A search over crystals that contain gallium for a given effective electron mass

Among 14 crystals that contain gallium, I looked for one with an effective electron mass of 0.49 mₑ to within 0.02 mₑ. The calculations were done with PBEsol in the unnamed code, one candidate at a time.

The table below lists the minimum direct gap for each candidate, taken from earlier calculations.

| candidate | structure | minimum direct gap (eV) |
|---|---|---|
| GaInF6 | R-3 | 4.53 |
| GaInS2 | Pmn2_1 | 1.71 |
| Ga6SbAsP4 | Cm | 0.74 |
| Al4GaN5 | R3m | 3.12 |
| AlGaIn4P6 | Cm | 0.96 |
| GaInN2 | P-3m1 | 0.75 |
| Ga7BN8 | Pm | 2.18 |
| ScAlGa4In2S12 | P1 | 1.19 |
| Sc4Ga3N7 | C2/m | 0.96 |
| GaAuSiSe4 | I-4 | 1.07 |
| MgAlGaSe4 | I-4 | 2.23 |
| Li2GaBO4 | C2/m | 3.63 |
| Al2Ga3P5 | R3m | 1.78 |
| AlGaBP3 | P3m1 | 1.07 |

Earlier results for crystals that contain gallium show that those with a larger minimum direct gap mostly have a larger effective electron mass, so I used that to guide the choice.

1. The first candidate was Ga7BN8, with an effective electron mass of 0.21 mₑ.
2. That is too low, so the next candidate has a larger minimum direct gap: GaInF6, with 4.53 eV. It gave 0.50 mₑ.

That matches the target of 0.49 mₑ within the tolerance, so this is the crystal I was looking for. It took two runs to find it.